# Search over pressure for a chosen lattice parameter c of TiWN2 (R-3m)

The lattice parameter c of TiWN2 (R-3m) depends on the pressure, and PBEsol runs in SIESTA are used to find where it reaches 15.023 Å, within 0.004 Å. The set of permitted settings is limited to 0, 1.5, 3 and 4.5 GPa.

The first run, at 0 GPa, gives 15.093 Å. The result is too high, and because pressure usually shortens the lattice parameters, the search moves to 1.5 GPa. This run gives 15.072 Å. The linear estimate from the last two runs is about 5.0 GPa. The run at 4.5 GPa, the closest available setting, gives 15.023 Å. The target of 15.023 Å is met within the tolerance after three runs.